**Choosing among crystals that contain sulfur to match a set band gap**

The aim is to find a crystal among 15 crystals that contain sulfur whose band gap is 0.95 eV, accurate to 0.10 eV. Candidates are run one at a time with PBEsol in GPAW. Before these calculations, all structures had been relaxed using r2SCAN. The following table lists the candidates together with their mean atomic mass, known beforehand.

```
candidate    structure  mean atomic mass (u)
Zn2BeS3           P3m1                 39.33
InCuSeS            P-4                 72.35
Na3AsS4          I-42m                 34.02
ZnCd3S4             Pm                 66.36
Ag3AsS3            R3c                 70.67
Cu2AgSbS4        I-42m                 60.62
NaLi2TaSe3S         Cm                 60.85
Pb10SeS9          C2/m                121.98
CdSnTeS         P4/mmm                 97.69
MgPbSeS         P4/mmm                 85.63
Hg2SeS            P3m1                128.05
Be4SeS3          P-43m                 26.40
Zn6Se5S             Cm                 68.27
HfTiS4           P-4m2                 59.10
PbS           P4_2/mmc                119.63
```

Previous results for crystals that contain sulfur point to a trend: a higher mean atomic mass mostly comes with a smaller band gap. The search follows this trend.

We start with Na3AsS4, which gives 2.16 eV. This is above the target, so we move to a crystal with a higher mean atomic mass, namely ZnCd3S4 (66.36 u), which gives 1.13 eV. From a straight line through the last two results, the mean atomic mass we want is about 72.01 u. The nearest remaining candidate is InCuSeS (72.35 u), giving 0.00 eV. The result is too low. Choosing a lower mean atomic mass, we take Zn6Se5S, whose mean atomic mass is 68.27 u, and get 1.24 eV. The result is too high. Choosing a higher mean atomic mass, we take Ag3AsS3, whose mean atomic mass is 70.67 u, and get 0.99 eV. The result meets the target of 0.95 eV, so this is the crystal we wanted.